We want to find the share of Ru replaced by Ni at which GaRu (CsCl type) attains a lattice parameter a of 4.1897 Å, to within 0.0080 Å. This is done with a series of calculations using PBEsol in VASP. The calculations, however, can only be carried out at 0, 33.3, 66.7 and 100 %, and at no other settings.

The search opens with a run at 0 %, and the result is 4.2297 Å. An extreme setting was used for the first run, and the value it produced is too high. This leaves settings on one side only, and the natural next step is 33.3 %. That run gives 4.1846 Å. Since this is within the tolerance, no further runs are needed, and the search ends after two runs.